The transverse speed of sound across crystals that contain cadmium and the search for a match

We searched 14 crystals that contain cadmium for a transverse speed of sound of 2.5 km/s (within 0.1 km/s). The transverse speed of sound of each candidate was computed in turn with PBEsol in VASP. Earlier calculations give the mean nearest-neighbour distance for every candidate, as summarised in the following table.

| candidate | mean nearest-neighbour distance (Å) |
|---|---|
| Cd5HgTe6 (P3m1) | 2.81 |
| ZnCdSe2 (P-4m2) | 2.50 |
| ZnCd3Te2S2 (Cmm2) | 2.51 |
| Cs2Cd2I5Br (I4/mmm) | 3.12 |
| Cd4SeS3 (Amm2) | 2.54 |
| Ti3CdC (Pm-3m) | 2.27 |
| Mg3CdSe2S2 (Cmm2) | 2.49 |
| CdCuAgSiSe4 (I-4) | 2.40 |
| ZnCd2HgS4 (P-4m2) | 2.46 |
| Cd2Si2Sb3As (C2) | 2.53 |
| Cd2HgSeS2 (Imm2) | 2.55 |
| HgCdSe2 (P6_3mc) | 2.65 |
| Zn3CdS4 (P-43m) | 2.35 |
| MgZn4CdO6 (P2/m) | 2.14 |

For crystals that contain cadmium, earlier results indicate that the transverse speed of sound is mostly lower where the mean nearest-neighbour distance is larger. We rely on this when choosing candidates.

The first candidate is Cd5HgTe6, with a transverse speed of sound of 1.5 km/s.

Being below the target, this calls for a candidate with a smaller mean nearest-neighbour distance. ZnCdSe2, at 2.50 Å, gives 1.9 km/s.

Since the value is too low, the next candidate should have a smaller mean nearest-neighbour distance. We chose Zn3CdS4, with 2.35 Å, and found 2.5 km/s.

That result lies within the tolerance, which makes this crystal the one sought. The search took three runs in total.